Our aim is a density of 7.341 g/cm³ for CoSbS (Pmn2_1), within 0.010 g/cm³, by choosing the biaxial strain in the (100) plane. We find the right setting through PBEsol calculations done with GPAW. For this question, results are available only for -3, -2, -1 and 0 %.

Our starting point is -1 %. There the result is 7.247 g/cm³.

The result is too low. Physics helps with the next choice here: stretching a crystal usually lowers its density. Following this, we move to -3 %, which gives 7.434 g/cm³.

If we draw a straight line through the last two results, it meets the target near -2.0 %. We therefore run at -2 %, the closest available setting, and obtain 7.339 g/cm³.

This is within the tolerance, so the search ends here.